## Selection of crystals of space group R3m by band gap

Among 13 crystals of space group R3m, one is sought whose band gap equals 2.63 eV to within 0.10 eV. Candidates are calculated in turn with PBEsol+SOC, using GPAW 26.7.0. These calculations start from structures that had been relaxed with PBEsol.

The candidates, together with their known mean atomic mass, are as follows:

```json
[
  {"candidate": "ZrSiC2", "mean atomic mass (u)": 36},
  {"candidate": "NaNbO3", "mean atomic mass (u)": 33},
  {"candidate": "Si3GeSn2N8", "mean atomic mass (u)": 36},
  {"candidate": "ZrSi3GeSnN8", "mean atomic mass (u)": 34},
  {"candidate": "GeS", "mean atomic mass (u)": 52},
  {"candidate": "GaAlN2", "mean atomic mass (u)": 31},
  {"candidate": "GaAlP2", "mean atomic mass (u)": 40},
  {"candidate": "Li3NbTe3S", "mean atomic mass (u)": 66},
  {"candidate": "LiNbO3", "mean atomic mass (u)": 30},
  {"candidate": "KNbO3", "mean atomic mass (u)": 36},
  {"candidate": "BaTiO3", "mean atomic mass (u)": 47},
  {"candidate": "BaTiNi2Sb2", "mean atomic mass (u)": 91},
  {"candidate": "Si6SnC", "mean atomic mass (u)": 37}
]
```

For crystals of space group R3m, previous results indicate that the band gap is mostly smaller where the mean atomic mass is higher. The choice of the next candidate is based on this trend. The first calculation concerns KNbO3, and the result is 2.09 eV. Being too low, this result points to a crystal with a lower mean atomic mass. The choice falls on LiNbO3 (30 u), which yields 2.64 eV. Since this result is within the tolerance, the crystal in question is the one looked for.